This search runs through 10 crystals of space group I-4 to find a longitudinal speed of sound of 3.781 km/s, allowing 0.080 km/s. Calculations with PET-MAD-S 1.6 in UPET are done for one crystal at a time.

The mean atomic mass of each candidate is already known and is listed below.

```
candidate    mean atomic mass (u)
Li2AlInS4                   35.49
Zn2GaPN4                    35.94
Li2AlGaTe4                  77.62
Li2AlInTe4                  83.26
InCuSn2P4                   67.46
ZnCdSnPbAs4                100.42
AlPO4                       20.33
BeHgSn2As4                  93.34
Li2AlInSe4                  58.95
InTlAg2S4                   82.90
```

The choice is guided by earlier results for crystals of space group I-4. In these, a higher mean atomic mass mostly accompanies a lower longitudinal speed of sound.

The first candidate is BeHgSn2As4. Its longitudinal speed of sound comes out as 4.074 km/s. Since the value is too high, the search moves to a higher mean atomic mass. ZnCdSnPbAs4, with 100.42 u, gives 3.801 km/s. This crystal is the one sought, and the search ends.